Which of 16 chlorine-doped crystals has a substitution energy of -1.2 eV, within 0.2 eV? Candidates were calculated one at a time using SevenNet-l3i5+D3(BJ) in SevenNet 0.13.0.

The table below records the distance to the site's neighbours of each candidate, as obtained in earlier calculations.

```
candidate	crystal structure	defect	mean distance to neighbours (Å)
Ca3GeO	Pm-3m	Cl-doped, cell of 40 atoms	2.535
MoTeSe	P6_3mc	Cl-doped, +1% biaxial strain in the (0001) plane, cell of 24 atoms	2.553
Ca3PbO	Pm-3m	Cl-doped, cell of 35 atoms	2.623
Al4Se3S	P3m1	Cl-doped, cell of 32 atoms	2.495
Y2SiGeO7	Cm	Cl-doped, cell of 33 atoms	2.133
Sb4AsPS4	Cm	Cl-doped, cell of 30 atoms	2.898
HfSnSeS3	P3m1	Cl-doped, cell of 24 atoms	2.666
BiSbTeSe2	–	Cl-doped, sheet, cell of 35 atoms	3.168
TeI	–	Cl-doped, sheet, cell of 32 atoms	2.975
Bi4Te3S3	R3m	Cl-doped, cell of 30 atoms	3.106
Ga4Te2SeS	P3m1	Cl-doped, cell of 32 atoms	2.689
W2Mo2Se3S5	P3m1	Cl-doped, cell of 36 atoms	2.492
BiSb3Te3Se3	R3m	Cl-doped, cell of 30 atoms	3.086
Al2GaF9	Cmmm	Cl-doped, cell of 24 atoms	2.160
Mo2Se3S	P-6m2	Cl-doped, cell of 36 atoms	2.510
ZnSn3O4	Pmm2	Cl-doped, cell of 32 atoms	2.362
```

Among chlorine-doped crystals, earlier data showed distance to the site's neighbours and substitution energy mostly moving in opposite directions: a larger distance to the site's neighbours usually meant a lower substitution energy. Candidates were picked accordingly.

Run one was done for Cl-doped Sb4AsPS4 and gave -0.5 eV.

To bring the value down, a larger distance to the site's neighbours was needed. Cl-doped TeI, at 2.975 Å, was calculated and returned -0.3 eV.

The rule of thumb failed for Cl-doped TeI, whose result moved further from the target. The distance to the site's neighbours was clearly not the only influence, and the search proceeded. To bring the value down, a larger distance to the site's neighbours was needed. Cl-doped BiSbTeSe2, at 3.168 Å, was calculated and returned -1.2 eV.

This crystal satisfied the criterion, and the search was closed.